A crystal with a mean nearest-neighbour distance of 2.557 Å (tolerance 0.030 Å) is sought among 12 crystals of space group I4/mmm. Each candidate is calculated in turn, using SevenNet-0 in SevenNet 0.13.0.

Candidates and their mean atomic masses, known in advance:

| candidate | mean atomic mass (u) |
|---|---|
| Nb2W3 | 147 |
| FeCo4 | 58 |
| SrFe2P2 | 52 |
| CoNi2Pd | 71 |
| BaNi2As2 | 81 |
| BaO2 | 56 |
| Mg5Cd2O7 | 33 |
| TiAl2Ni | 40 |
| Nb4N3 | 59 |
| LaCo2P2 | 64 |
| CaO2 | 24 |
| SrO2 | 40 |

For crystals of space group I4/mmm, a higher mean atomic mass has mostly been found together with a larger mean nearest-neighbour distance in earlier results. The next candidate was selected on this basis.

First run, SrO2: mean nearest-neighbour distance 1.884 Å. Below target, hence a candidate with a higher mean atomic mass: BaNi2As2 (mean atomic mass 81 u) gives 2.583 Å. This result meets the target of 2.557 Å, so the crystal sought has been found, after two runs.